**Films with (100) faces screened for electron affinity**

The task is to find which of 10 films with (100) faces has an electron affinity of 2.2 eV, within 0.1 eV. The electron affinity is calculated for one candidate at a time with r2SCAN+D4 in the unnamed plane-wave code.

Values of band gap for each candidate, from earlier calculations, are listed below.

| candidate | crystal structure | film | band gap (eV) |
|---|---|---|---|
| Ba2Cu2O3(100) | C2/m | 6.5 Å | 2.031 |
| ThSiO4(100) | I4_1/amd | 10.7 Å | 4.926 |
| InAg2BS4(100) | I-4 | 13.9 Å | 1.571 |
| Ga2AgAsSe2(100) | I-4m2 | 4.0 Å | 0.392 |
| KAuS(100) | Cmcm | 6.3 Å | 2.520 |
| Ga5AsP3N(100) | Imm2 | 7.5 Å | 0.786 |
| KAg2AsO4(100) | I-42m | 14.7 Å | 0.898 |
| In2CuAsSe2(100) | I-4m2 | 8.4 Å | 0.340 |
| MgCdHg3S5(100) | Imm2 | 8.3 Å | 1.437 |
| CaH2(100) | Pnma | 14.8 Å | 3.619 |

The selection uses a trend from earlier results for films with (100) faces: where the band gap is larger, the electron affinity is mostly smaller.

For Ga2AgAsSe2(100), the first candidate, the calculated electron affinity is 4.1 eV.

The result exceeds the target. The next candidate has a larger band gap: KAuS(100) (2.520 eV), which gives 2.2 eV.

The result matches the target, which identifies this crystal as the one sought and ends the search.